The mean nearest-neighbour distance of AuPd2 (Immm) is to reach 2.780 Å, within 0.003 Å, by a suitable choice of shear strain between [100] and [010]. Calculations with PBEsol in the unnamed code find it. Only the settings 0, +2.25, +4.5 and +6.75 % can be used for runs.

A first run at +4.5 % yields 2.737 Å.

Too low. A single run does not tell the direction, so we try +6.75 % as well and get 2.715 Å.

Drawing a straight line through the last two points puts the target near +0.1 %. We run the nearest setting, 0 %, and get 2.779 Å.

The result meets the target 2.780 Å within the tolerance, so no further run is needed.